To find the biaxial strain in the (0001) plane that gives Ga4Br7 (R-3m) a volume per atom of 31.939 Å³ (within 0.060 Å³), I ran VASP 6.6.1 with r2SCAN at several settings. Keep in mind that the settings are limited to -0.75, 0, +0.75 and +1.5 %.

At -0.75 %, the result was 31.561 Å³. We are too low at this point. It is known that stretching a crystal usually gives it more volume. That points to +0.75 %, which gives 32.389 Å³. From the last two runs, a linear estimate gives roughly -0.07 %. So I ran 0 %, the nearest setting. That gave 31.952 Å³. This lies within the tolerance of the target. The search took three runs.